Here we have 8 crystals of space group Pmn2_1, and we want the one whose density of states near the Fermi level is 0.35 states/eV per atom, within 0.01 states/eV per atom. We'll compute density of states near the Fermi level candidate by candidate with HSE06 in the unnamed plane-wave code. The structures themselves were relaxed beforehand with r2SCAN. We start from the mean atomic mass of each candidate, which is already known:

```
candidate  mean atomic mass (u)
CuSnSb                    101.3
PtSnSb                    145.2
NiSnSb                     99.7
CoNiSi2                    43.4
NiPdSi2                    55.3
NiPtSi2                    77.5
AuSnSb                    145.8
TiNiSi2                    40.7
```

So to pick the next candidate, we lean on what earlier results show for crystals of space group Pmn2_1: those with a higher mean atomic mass mostly have a higher density of states near the Fermi level.

The first candidate is TiNiSi2, which gives 0.24 states/eV per atom. Too low. Next is CuSnSb, whose mean atomic mass is higher at 101.3 u, and it gives 0.35 states/eV per atom. CuSnSb comes out at 0.35 states/eV per atom, within range of 0.35 states/eV per atom. We're done after two runs.